# Screening crystals that contain antimony for a target Young's modulus

The question here is which of 15 crystals that contain antimony has a Young's modulus of 85.8 GPa, within 5.0 GPa. The Young's modulus is calculated one candidate at a time with PBEsol in the unnamed plane-wave code. The following table lists the mean nearest-neighbour distance of each candidate, taken from earlier calculations.

| candidate | mean nearest-neighbour distance (Å) |
|---|---|
| AuSnSb (P2_13) | 2.7496 |
| AlGaSbP (I-4m2) | 2.4640 |
| In3SbAsP (P3m1) | 2.6215 |
| TaSbO5 (Pm) | 1.9197 |
| AlIn2Sb3 (P-3m1) | 2.9233 |
| AlGa3SbAsP2 (Pmm2) | 2.4216 |
| NbAl2SbO8 (Cm) | 1.8593 |
| Ga4In2Sb3As3 (P3m1) | 2.5389 |
| Li9BiSb2 (Immm) | 2.8155 |
| LaPtSb (P-6m2) | 2.8627 |
| LaAgSb2 (P4/nmm) | 3.0042 |
| Al6SbAsP4 (Cm) | 2.3964 |
| Ga3SbAs2 (P3m1) | 2.4785 |
| In5Sb3P2 (R3m) | 2.6562 |
| In6Sb3AsP2 (Pmm2) | 2.6749 |

Earlier results for crystals that contain antimony show that those with a larger mean nearest-neighbour distance mostly have a lower Young's modulus. This guides the choice of the next candidate.

A first calculation, for In6Sb3AsP2, yields 61.6 GPa. Since the value is too low, the next candidate is Ga3SbAs2, with a smaller mean nearest-neighbour distance of 2.4785 Å. Its result is 89.0 GPa. The search is complete after two runs, with this crystal as the result.